Finding the pressure that gives Lu2YScO6 (R32) the wanted mean nearest-neighbour distance

To find out at which pressure the mean nearest-neighbour distance of Lu2YScO6 (R32) equals 2.048 Å within 0.001 Å, a series of PBEsol runs was made in VASP 6.6.1. Keep in mind that results exist only at 0, 3, 6 and 12 GPa.

We start at 0 GPa, which gives 2.076 Å. The value so far is too high. Since pressure usually brings the atoms closer together, the next setting to try is 3 GPa, which gives 2.069 Å.

A linear estimate from the last two runs points to about 12.0 GPa. We use 12 GPa, the closest setting available, and get 2.048 Å. This is close enough to the target of 2.048 Å, and the search ends after three runs.